We want to know the strain along [0001] under uniaxial stress for which the mean nearest-neighbour distance of Zn3GaInO6 (R3m) comes to 2.016 Å within 0.001 Å. Calculations with PBE, carried out in VASP, will tell us. Keep in mind that runs are available only at 0, +1, +2 and +3 %, so the answer has to be one of these values.

Our first run is at 0 %, and it comes out at 2.003 Å.

Our current result is too low, and we know that stretching a crystal usually moves its atoms apart. This tells us which side of the range to search, and the next run, with +2 %, gives 2.016 Å. Since the value now falls within the tolerance, no further runs are needed, and the search finishes after two runs.